We want to find, among 16 point defects in crystals that contain oxygen, one with a change in volume per atom of 4.250 %, give or take 0.300 %. I calculate the change in volume per atom with HSE06 in the unnamed plane-wave code for one candidate after the other. Earlier calculations give the distance to the site's neighbours for every candidate, as follows:

| candidate | crystal structure | defect | mean distance to neighbours (Å) |
|---|---|---|---|
| GeO2 | P4_2/mnm | Na-doped, cell of 48 atoms | 2.10 |
| BaGeB2O6 | R-3 | 12.5% Al | 1.75 |
| Li7TaO6 | R3 | Se-doped, cell of 56 atoms | 2.38 |
| SrCu2O3 | Cmmm | Au-doped, cell of 36 atoms | 1.99 |
| SiO2 | I-42d | 6.25% Li | 1.83 |
| Sr2Hf3O8 | C2/m | P-doped, cell of 26 atoms | 2.60 |
| MgO | rock salt | Pt-doped, cell of 54 atoms | 2.23 |
| IrO2 | rutile | 6.25% Se | 1.97 |
| YTaO4 | P2/c | Sr-doped, cell of 24 atoms | 2.54 |
| LaAlO3 | R-3c | As-doped, cell of 40 atoms | 2.07 |
| LiTaO3 | R3c | Sc-doped, cell of 70 atoms | 2.07 |
| TiO2 | I4_1/amd | Au-doped, cell of 30 atoms | 2.04 |
| Li2O | antifluorite | Hg-doped, cell of 48 atoms | 2.35 |
| SrSiO3 | cubic perovskite | S-doped, cell of 40 atoms | 2.27 |
| LaTaO4 | Cmc2_1 | Sn-doped, cell of 24 atoms | 2.05 |
| Ti2O | CdI2 type | F-doped, cell of 27 atoms | 2.22 |

Earlier results for point defects in crystals that contain oxygen show that those with a larger distance to the site's neighbours mostly have a larger change in volume per atom, so I used that to guide the choice.

I started with Sc-doped LiTaO3, which gave 0.855 %.

That is too low, so the next candidate has a larger distance to the site's neighbours: Se-doped Li7TaO6, with 2.38 Å. It gave 4.368 %.

With 4.368 %, Se-doped Li7TaO6 meets the target of 4.250 %. In all, this took two runs.